# Finding a crystal with a wanted minimum direct gap among crystals of three elements

Among 11 crystals of three elements, I looked for one with a minimum direct gap of 1.3 eV, within 0.2 eV, calculating the minimum direct gap with QSGW in VASP 6.6.1 for one candidate at a time. Before these calculations, the structures were relaxed with PBEsol. Below is the mean atomic mass of every candidate, which did not need to be calculated:

| candidate | structure | mean atomic mass (u) |
|---|---|---|
| B4AsP3 | I-42m | 26.4 |
| CsNa2As | Heusler | 63.5 |
| Si3SnO8 | Cmmm | 27.6 |
| Ga3AsP2 | P3m1 | 57.7 |
| LiTaSe3 | R3c | 85.0 |
| ZrSi3O8 | Cmmm | 25.3 |
| In3AsP2 | P3m1 | 80.2 |
| InBN2 | P3m1 | 38.4 |
| AlBN2 | P3m1 | 16.5 |
| NbTlF8 | Amm2 | 44.9 |
| CsNa2P | Heusler | 52.5 |

To choose the next candidate, I relied on earlier results for crystals of three elements: those with a higher mean atomic mass mostly show a smaller minimum direct gap.

For CsNa2As, the first candidate, the result was 2.1 eV.

This value is too high. A higher mean atomic mass was called for, so I chose In3AsP2, at 80.2 u, which gave 1.2 eV.

That result identifies the crystal I was looking for, and no further candidates were examined.